**Choice of strain along [001] under uniaxial stress for a target minimum optical phonon frequency of TiAl3 (I4/mmm)**

The minimum optical phonon frequency of TiAl3 (I4/mmm) should reach 206 cm⁻¹, within 1 cm⁻¹. The strain along [001] under uniaxial stress needed for this is found by PBEsol calculations in the unnamed plane-wave code. The available settings are limited to -0.8, 0, +0.8 and +1.6 %.

The first run, at 0 %, gives 203 cm⁻¹.

The value is too low. With a single run the direction is unclear, so a second run is made at +1.6 %. It gives 195 cm⁻¹.

Fitting a straight line to the last two runs puts the target near -0.60 %. At -0.8 %, the nearest available setting, the result is 206 cm⁻¹.

This satisfies the target within tolerance, and the search ends.